The task is to identify, among 11 crystals that contain beryllium, a crystal whose band gap equals 5.69 eV within 0.20 eV. Calculations are performed with rev-vdW-DF2 in VASP 6.6.1 for one candidate at a time. The following table lists the formation energy of each candidate, as known from earlier calculations.

<table>
<tr><th>candidate</th><th>structure</th><th>formation energy (eV/atom)</th></tr>
<tr><td>BePbTeS</td><td>R3m</td><td>−0.5234</td></tr>
<tr><td>BeFeCo2</td><td>Heusler</td><td>−0.1657</td></tr>
<tr><td>BeBrCl</td><td>Ima2</td><td>−1.4129</td></tr>
<tr><td>BeCdH2F2</td><td>Cmmm</td><td>−1.2414</td></tr>
<tr><td>BePbSeS</td><td>P-6m2</td><td>−0.4774</td></tr>
<tr><td>BePbSeS</td><td>P6_3mc</td><td>−0.5878</td></tr>
<tr><td>BeAu2SiC2</td><td>P-6m2</td><td>0.6868</td></tr>
<tr><td>MnBePCl</td><td>Cm</td><td>−0.3803</td></tr>
<tr><td>Be4IBr6Cl</td><td>Pm</td><td>−1.2388</td></tr>
<tr><td>BeS</td><td>wurtzite</td><td>−1.2224</td></tr>
<tr><td>TiBeTeC</td><td>R3m</td><td>0.2450</td></tr>
</table>

Since earlier results for crystals that contain beryllium show a smaller band gap mostly accompanying a higher formation energy, this relation serves as a guide in the search. The search starts with BeCdH2F2, whose band gap is calculated to be 3.21 eV. The result is below the target, so we continue with BeBrCl, a candidate with a lower formation energy (−1.4129 eV/atom), and obtain 5.62 eV. The crystal therefore matches the target within the tolerance and is the one the search was looking for.